## TiNiSn (half-Heusler): mean nearest-neighbour distance as a function of share of Ti replaced by Zr

This entry seeks the share of Ti replaced by Zr at which TiNiSn (half-Heusler) has a mean nearest-neighbour distance of 2.6063 Å. A deviation of 0.0070 Å is accepted. The runs use PET-OMAD-S in UPET. Runs are available only at the following settings: 0, 25, 50, 75 and 100 %.

The search starts at 0 %. The value there is 2.5417 Å. The opening run used the extreme setting at one end. Its value lay below the target. The remaining candidates all lie on one side of it. Of these, 25 % comes next. It yields 2.5535 Å. More of the same change is needed. At 50 % the value is 2.5793 Å. A linear estimate from the last two runs puts the target near 76 %. The run is made at 75 %, the closest setting. The result is 2.5946 Å. A straight line through the last two runs reaches the target at about 94 %. The nearest available setting is 100 %. It gives 2.6275 Å. Between 75 % and 100 % there is no further setting. Their results enclose the target of 2.6063 Å. Each misses the tolerance. The best available result is 2.5946 Å, from 75 %. Interpolating linearly gives about 84 % for the target.

The runs are summarized below. The rows follow the sequence of calculations.

```json
[
  {"share replaced (%)": 0, "mean nearest-neighbour distance (Å)": 2.5417},
  {"share replaced (%)": 25, "mean nearest-neighbour distance (Å)": 2.5535},
  {"share replaced (%)": 50, "mean nearest-neighbour distance (Å)": 2.5793},
  {"share replaced (%)": 75, "mean nearest-neighbour distance (Å)": 2.5946},
  {"share replaced (%)": 100, "mean nearest-neighbour distance (Å)": 2.6275}
]
```